Ir (fcc): adjusting pressure to reach a given volume per atom

Target: a volume per atom of 13.86 Å³ for Ir (fcc), to within 0.02 Å³, by varying the pressure. Calculations were done with PBEsol in the unnamed plane-wave code. The settings open to us are limited to 0, 2.5, 5 and 10 GPa.

Starting at 0 GPa, we obtain 14.05 Å³.

The current value is too high. As pressure lowers the volume per atom, 2.5 GPa is the sensible next step, and it gives 13.96 Å³.

Drawing a straight line through the last two results suggests about 5.3 GPa. The nearest setting we can use is 5 GPa, giving 13.87 Å³.

Close enough to 13.86 Å³, so the search is complete.